The aim is the thickness of a film with (11-20) faces at which IrRu (R-3m) has a mean nearest-neighbour distance of 2.571 Å, to within 0.001 Å. Calculations use PBEsol in GPAW 26.7.0. Runs are restricted to 4, 5.4, 6.7 and 8.1 Å, and the search is confined to these settings.

At 5.4 Å, the first calculation gives 2.537 Å.

That is too low, and one run does not show which way to go, so a second run follows at 6.7 Å. It gives 2.568 Å.

The last step went the right way but not far enough, so 8.1 Å comes next. It gives 2.571 Å.

Since the result is within the tolerance, the search ends.

The table below lists every run described above, in the order in which they were made.

| thickness (Å) | mean nearest-neighbour distance (Å) |
|---|---|
| 5.4 | 2.537 |
| 6.7 | 2.568 |
| 8.1 | 2.571 |